## Required biaxial strain in the (10-10) plane for a target mean nearest-neighbour distance in Zr4C3N (R-3m)

We need the biaxial strain in the (10-10) plane that brings the mean nearest-neighbour distance of Zr4C3N (R-3m) to 2.307 Å, within 0.001 Å. Runs are made with PBE in VASP. The calculations cover -1.6, -0.8, 0, +0.8 and +1.6 %. No other settings are available.

Start at 0 %. Result: 2.319 Å. Current result: too high. From physics, stretching a crystal usually moves its atoms apart. So the search moves to -1.6 %. Result: 2.295 Å. A linear estimate puts the target near -0.80 %. The run at -0.8 %, the nearest available, gives 2.307 Å. The result is close enough to 2.307 Å. The search ends here, after three runs.